The goal is a minimum direct gap of 5.536 eV, within 0.100 eV. The candidates are 10 crystals that contain germanium. We compute them one by one using HSE06@PBE in GPAW. One point on the geometry. The structures come from an earlier relaxation with rev-vdW-DF2. Each candidate comes with a known mean atomic mass. The table shows these values.

| candidate | mean atomic mass (u) |
|---|---|
| Mg3GeO4 (C2/m) | 26 |
| GeF2 (Pnma) | 37 |
| Ge4SeS3 (Pm) | 58 |
| ZnGe2O3 (P4mm) | 43 |
| Y2Ge2O5 (P-3m1) | 45 |
| ZnGeO2 (P4mm) | 43 |
| YGeSb3Te7 (P3m1) | 118 |
| Ge2IN (Pmn2_1) | 72 |
| GeSe2 (Fdd2) | 77 |
| SrGeCl4 (P4/nmm) | 50 |

Here is a rule of thumb for crystals that contain germanium. When the mean atomic mass is higher, the minimum direct gap is mostly smaller. Earlier results support this, and we use it to choose.

1. We start with SrGeCl4. The result is 4.220 eV.
2. Below target. We go to GeF2, with its lower mean atomic mass of 37 u, and get 5.586 eV.

That result falls inside the tolerance. The search ends here with this crystal, after two runs.